On the biaxial strain in the (010) plane required for a prescribed mean nearest-neighbour distance of WMo7N8 (Cm)

The aim is to identify the biaxial strain in the (010) plane for which WMo7N8 (Cm) exhibits a mean nearest-neighbour distance of 2.1593 Å within 0.0040 Å. The calculations employ PBE as implemented in VASP. Calculations could be carried out only at -3, -1.5, 0, +1.5 and +3 %.

An initial calculation at 0 % yields 2.1519 Å.

The current value is too low. As stretching a crystal usually moves its atoms apart, the appropriate next setting is +1.5 %, for which the calculation returned 2.1695 Å.

Although 0 % and +1.5 % are neighbouring settings whose results enclose the target of 2.1593 Å, both remain outside the tolerance. The search therefore ends without a match. The closest result, 2.1519 Å, belongs to 0 %, and interpolation suggests that the target would be reached at about +0.6 %.